Search over pressure for a target density in HfNbSe4 (P2/m)

Using VASP with PBE+D3(BJ), we locate the pressure at which HfNbSe4 (P2/m) reaches a density of 7.485 g/cm³ to within 0.030 g/cm³. The available settings are limited to 0, 1, 2, 3 and 4 GPa.

Our starting point is 4 GPa, with a result of 7.901 g/cm³.

So far the result is too high. From physics, pressure raises the density. This points to 3 GPa, and the run gives 7.778 g/cm³.

A linear estimate from the last two runs places the target near 0.6 GPa. We run the closest available setting, 1 GPa, and obtain 7.497 g/cm³.

The result meets the target of 7.485 g/cm³ within the tolerance, so the search stops after three runs.